To establish the pressure at which the minimum direct gap of GaAlP2 (R3m) equaled 2.59 eV to within 0.02 eV, a series of r2SCAN calculations was run in GPAW. Only the settings 0, 1.5, 3 and 6 GPa were available for the calculations.

The search began at 1.5 GPa, which gave 2.38 eV.

With the value below the target and only one run available, the direction was unknown. A second run at 6 GPa gave 2.60 eV.

This value fell within the tolerance, so the search was concluded after two runs.

Interpolation between the runs indicated that exactly 2.59 eV would be reached at about 5.80 GPa.